We want the pressure at which AlGa6InSb8 (F-43m) has a change in volume per atom of -2.2 %, give or take 0.1 %. To find it we run PBE calculations with CP2K. Keep in mind, though, that runs are possible at 0.5, 1, 1.5 and 2 GPa and nowhere in between.

Our opening run at 2 GPa yields -4.1 %. An extreme setting was tried first, and its value is too low. The search therefore moves to the remaining side, starting with 1.5 GPa, which yields -3.1 %.

From the last two runs, a straight line suggests about 1.05 GPa. So 1 GPa is next, being the nearest we have, and it comes out at -2.2 %. That is close enough, and with three runs made the search is finished.

If you want the whole sequence at a glance, every run so far is in the table below, in the order it was made.

| pressure (GPa) | change in volume (%) |
|---|---|
| 2 | -4.1 |
| 1.5 | -3.1 |
| 1 | -2.2 |